Among 15 crystals of four elements, one with a maximum zone-centre phonon frequency without LO shift of 631.9 cm⁻¹ is wanted. Results within 20.0 cm⁻¹ count as a match. The maximum zone-centre phonon frequency without LO shift comes from MACE-MPA-0 calculations in MACE, done for one candidate after another.

Earlier calculations give the volume per atom for every candidate. We collect them in the following table.

\begin{tabular}{lrr}
\hline
candidate & structure & volume per atom (Å³) \\
\hline
La2ScAlO6 & I4/m & 12.22 \\
Al6NiPt2Ru3 & Cmmm & 13.63 \\
MnNi3Pt3Ru & P4mm & 13.59 \\
MnCo4W3P4 & Pm & 11.76 \\
InP2BrO4 & P4/mmm & 13.17 \\
LiGaNiCl6 & P-31c & 19.77 \\
LaTi2NbO7 & Cmcm & 12.74 \\
Al8CoNi4Pt & P2/m & 13.62 \\
Sc2AlGa3N6 & Pm & 10.20 \\
Mg3ZnSi2O8 & R-3m & 9.86 \\
AlInCd2O5 & P6\_3/mmc & 13.63 \\
Na4OsSN2 & P4/mmm & 17.18 \\
TiNbV2O8 & P2/m & 11.11 \\
Mg2ZnCdO4 & R-3m & 10.72 \\
Fe3Ir6Si2Ge & P-3m1 & 13.82 \\
\hline
\end{tabular}

The choice of candidate follows earlier results. For crystals of four elements, the maximum zone-centre phonon frequency without LO shift mostly falls as the volume per atom rises.

The first crystal to be calculated is MnNi3Pt3Ru. It gives 232.8 cm⁻¹.

This is too low. The next choice is Mg3ZnSi2O8, which has a smaller volume per atom of 9.86 Å³. Its result is 774.0 cm⁻¹.

Following a linear estimate, the target should lie at a volume per atom of about 10.84 Å³. No remaining crystal is closer to this than Mg2ZnCdO4, at 10.72 Å³. Its result is 557.7 cm⁻¹.

A straight line through the last two results puts the target at a volume per atom of about 10.42 Å³. Of the remaining candidates, Sc2AlGa3N6 comes nearest, with 10.20 Å³. It gives 638.9 cm⁻¹.

The target of 631.9 cm⁻¹ is met within the tolerance. The search over crystals took four runs.